### The effective hole mass across crystals that contain zinc and the search for a chosen value

Which of 10 crystals that contain zinc reaches an effective hole mass of 0.4 mₑ, within 0.1 mₑ? To answer this, the effective hole mass is calculated with rev-vdW-DF2 in VASP 6.6.1, one candidate after another.

Earlier calculations have already provided the band gap for every candidate, and these values are collected below.

```
candidate    structure  band gap (eV)
ZnSn2O3           P4mm            1.2
Zn2TeS           P-4m2            0.8
ZnSnTe2         Pmn2_1            0.3
ZnSn5O6           P4mm            0.7
MgZn3I8          P-3m1            1.8
Zn3Bi2S2Cl8       C2/m            2.6
Zn3PbO4            R3m            0.9
Zn2PbTe3          P3m1            0.7
ZnGeO2            C2/m            0.9
ZnSnO2          P2_1/m            1.1
```

Previous results for crystals that contain zinc suggest a common trend: where the band gap is larger, the effective hole mass is mostly larger as well, and the search draws on this.

The first candidate is Zn3PbO4, and its effective hole mass is calculated to be 0.6 mₑ. Because the value exceeds the target, ZnSn5O6 is tried next, since its band gap of 0.7 eV is smaller. It returns 1.2 mₑ. Against the rule of thumb, ZnSn5O6 takes the value further from the target, so the band gap evidently does not decide the outcome on its own. The search goes on from here. With the value too high, the next choice is ZnSnTe2, which has a smaller band gap of 0.3 eV and gives 0.4 mₑ. It follows that this is the crystal being looked for, found after three runs.